# Target electron affinity: a search among films with (010) faces

The question is which of 9 films with (010) faces has an electron affinity of 3.427 eV, within 0.020 eV. We calculate the electron affinity one candidate at a time with PBE0@PBE in GPAW 26.7.0. Structural relaxation was done separately and earlier, with PBEsol.

For each candidate, the band gap from earlier calculations is listed below.

```
candidate,crystal structure,film,band gap (eV)
Al3GaP4(010),Cm,5.8 Å,2.6
Ge2TeS(010),Cm,8.0 Å,1.8
Al4AsP3(010),Cm,3.9 Å,3.6
Ga5InAs6(010),Cm,18.2 Å,2.0
Na2CdSnSe4(010),C2/m,9.9 Å,2.0
Ga2Se3(010),Cc,11.7 Å,2.9
Al5InN6(010),C2/m,13.3 Å,2.1
SiGeN2O(010),Cc,5.6 Å,4.2
AlGa2AsP2(010),Imm2,7.8 Å,2.5
```

Within films with (010) faces, the electron affinity is mostly smaller when the band gap is larger, based on earlier results. We lean on that here. Starting with Al5InN6(010), we get an electron affinity of 3.455 eV. Above target, so on to AlGa2AsP2(010), where the band gap is larger (2.5 eV). It gives 3.610 eV. AlGa2AsP2(010) moved us further from the target, contrary to the rule of thumb. So band gap alone does not decide it, and we continue. Since the value is too high, we try Ga2Se3(010), which has a larger band gap of 2.9 eV. Result: 3.434 eV. The search ends here after three runs: Ga2Se3(010) gives 3.434 eV, within tolerance of the target of 3.427 eV.